# Finding the right shear strain between [001] and [110] for a target maximum zone-centre phonon frequency without LO shift of Li2O (antifluorite)

Using r2SCAN in the unnamed plane-wave code, we search for the shear strain between [001] and [110] that gives Li2O (antifluorite) a maximum zone-centre phonon frequency without LO shift of 549.53 cm⁻¹, within a tolerance of 0.60 cm⁻¹. Only the settings 0, +2.25, +4.5 and +6.75 % can actually be computed here.

Our first calculation is at 0 %, and it gives 546.16 cm⁻¹.
We started at the edge of the range and landed too low. From here the search can only go one way, so we try +4.5 %. This gives 553.47 cm⁻¹.
The last two runs, joined by a straight line, point to roughly +2.1 %. We take +2.25 %, the nearest option, which gives 549.48 cm⁻¹.
This lands close enough to 549.53 cm⁻¹, and we stop.

For reference, every run from this section is collected in the following table, from first to last.

| strain (%) | max. phonon at Γ, no LO shift (cm⁻¹) |
|---|---|
| 0 | 546.16 |
| 4.5 | 553.47 |
| 2.25 | 549.48 |